### Thickness of a film with (110) faces as a control on the surface energy of InN (zinc blende)

I sought the thickness of a film with (110) faces at which the surface energy of InN (zinc blende) comes to 1.450 J/m² with a tolerance of 0.006 J/m², running PBEsol calculations in Quantum ESPRESSO at several settings. The available data are limited to the settings 3.5, 7.1, 10.6 and 14.1 Å.

The run at 3.5 Å, with which I began, gives 1.228 J/m².

I began at one end of the range of settings, and the result there was too low. All remaining candidates lie on the opposite side, so the second run uses 7.1 Å. It gives 1.447 J/m². That is close enough to 1.450 J/m², and the search is complete.